One candidate at a time, PBE+D3 calculations in Quantum ESPRESSO are used to find which of 10 crystals that contain zinc reaches a minimum direct gap of 1.6 eV, to within 0.1 eV.

Values of volume per atom for the candidates are known from earlier calculations and are given in the following table.

| candidate | structure | volume per atom (Å³) |
|---|---|---|
| ZnPbTe2 | P-4m2 | 36.959 |
| Zn5CdS6 | P3m1 | 20.333 |
| ZnPb3O4 | P4mm | 18.538 |
| MgZnCdTe3 | P3m1 | 32.128 |
| Na2ZnGeO4 | C222_1 | 13.660 |
| MgZnTe2 | P-4m2 | 30.765 |
| ZnCd2Se3 | P3m1 | 26.544 |
| Zn3CdTe4 | P-43m | 29.986 |
| ZnSnO2 | P4mm | 16.937 |
| MgZnO2 | R-3m | 9.655 |

Previous results show that, for crystals that contain zinc, the volumes per atom and minimum direct gaps mostly move in opposite directions: a larger volume per atom goes with a smaller minimum direct gap. The choice was made accordingly. First run, MgZnCdTe3: minimum direct gap 1.1 eV. Since the result is too low, ZnCd2Se3 follows, its volume per atom being smaller at 26.544 Å³. It gives 0.6 eV. ZnCd2Se3 does not follow the rule of thumb: its result moved away from the target. Factors besides the volume per atom matter. Search continued. Since the result is too low, Na2ZnGeO4 follows, its volume per atom being smaller at 13.660 Å³. It gives 2.8 eV. By the linear estimate, the volume per atom should be about 20.688 Å³. Nearest among the remaining crystals: Zn5CdS6, 20.333 Å³, giving 1.7 eV. With this result the search ends, since this crystal is the one being looked for.